Using PET-OMat-S in UPET 0.3.1, we look for the strain along [001] under uniaxial stress at which the mean nearest-neighbour distance of Mn2Al6Cu3Re (C2/m) comes to 2.5871 Å, with a tolerance of 0.0030 Å. The calculations are possible at 0, +1.5, +3 and +4.5 % and at no other setting.

The search starts at +4.5 %, where the result is 2.6050 Å. So far the result is too high. We know that stretching a crystal usually moves its atoms apart. This points to +3 %, which yields 2.6011 Å. The direction is right but the step is too small. At +1.5 %, further along, the result is 2.5937 Å. A linear estimate from the last two points puts the target at about +0.2 %. The closest setting available is 0 %, and it yields 2.5808 Å. The search ends here without a setting that works. Between 0 % and +1.5 % the result crosses 2.5871 Å, but both values fall outside the tolerance. Of the two, 0 % comes closest with 2.5808 Å. A straight line between them hits the target at roughly +0.7 %.